# Search among crystals of three elements for a specified density

Which of 14 crystals of three elements has a density of 11.80 g/cm³ within 0.30 g/cm³? To answer this, candidates were calculated one after another using PET-OMAD-S as implemented in UPET. The following table gives the known mean atomic mass for every candidate.

| candidate | mean atomic mass (u) |
|---|---|
| Ga5SbAs4 (I-4m2) | 77.01 |
| ZnSiP2 (P3m1) | 38.85 |
| ZnAl2Se4 (Ama2) | 62.18 |
| GaCuO2 (P6_3/mmc) | 41.32 |
| YGaN2 (P-4m2) | 46.66 |
| Ta2NbC3 (P-3m1) | 81.81 |
| ScPb3S4 (Pm-3m) | 99.35 |
| TaWGe4 (Cmmm) | 109.22 |
| TiPtMo6 (Pm-3) | 102.33 |
| KCaF3 (cubic perovskite) | 27.23 |
| PdTeSe (P3m1) | 104.33 |
| LuHf2B6 (R-3m) | 66.31 |
| GeSiC2 (C2/m) | 31.18 |
| AlIn3Se4 (I-42m) | 85.92 |

The choice of the next candidate draws on earlier results for crystals of three elements, in which a higher mean atomic mass was mostly accompanied by a higher density.

1. The first calculation, for GeSiC2, yields a density of 4.37 g/cm³.
2. Being below the target, this result points to a higher mean atomic mass. ScPb3S4, with 99.35 u, was therefore calculated next and gives 6.96 g/cm³.
3. The value lies below the target. The next candidate, TaWGe4, has a higher mean atomic mass of 109.22 u and yields 11.79 g/cm³.

The search thus ends with this crystal, whose value agrees with the target of 11.80 g/cm³ within the tolerance.